### Finding the pressure that gives NaI (rock salt) a chosen mean nearest-neighbour distance

The question is at which pressure the mean nearest-neighbour distance of NaI (rock salt) reaches 3.200 Å, within 0.004 Å. Calculations with PW91 in GPAW are used to answer it. The accessible settings are limited to 0, 0.5, 1 and 1.5 GPa.

The first setting tried is 0.5 GPa. It gives 3.230 Å. Because pressure usually brings the atoms closer together, the search can respond to a value that is too high in a definite way. It continues with 1 GPa. That run gives 3.200 Å. This lies within the tolerance of the target, and the search ends.